For Na2GaCoO4 (C2/m), we vary the strain along [010] under uniaxial stress and calculate the volume per atom with PET-OMat-S+D3(BJ) in UPET until it meets 9.907 Å³, within 0.008 Å³. We can run calculations only at 0, +0.8, +1.6 and +2.4 %.

The first run, at 0 %, gives 9.853 Å³. Because stretching a crystal usually gives it more volume, a result that is too low points to +0.8 % as the next setting. That run gives 9.891 Å³. The result moves toward the target but falls short, so we continue to +2.4 % and obtain 9.976 Å³. Since the runs at +0.8 % and +2.4 % bracket the target, we try +1.6 % in between and obtain 9.931 Å³. Between +0.8 % and +1.6 % there is no further setting, and the target of 9.907 Å³ sits between their results. Neither is within the tolerance. The search reports +0.8 % as the closest, at 9.891 Å³, and estimates by a straight line that the target lies near +1.12 %.